Finding the biaxial strain in the (100) plane that gives LaMnSi2 (Cmcm) a chosen maximum atomic spin moment

The task is to find the biaxial strain in the (100) plane at which LaMnSi2 (Cmcm) has a maximum atomic spin moment of 1.596 μB, give or take 0.006 μB. We use LDA in GPAW and try one setting after another. It is important to know that the atomic positions and cell shapes came from an earlier relaxation with PBEsol. Only -3, -2, -1 and 0 % are available as settings for the runs, and any answer must be chosen from among them.

At 0 %, the starting point of the search, the result is 1.630 μB. Since the first run sat at the edge of the available settings and its value was too high, all remaining candidates lie on one side. Of these, −2 % comes next, and it gives 1.552 μB. A straight line through the last two runs reaches the target at about −0.9 %. The nearest setting available is −1 %, and it gives 1.594 μB. That result is close enough to the target, 1.596 μB, and the search ends after three runs.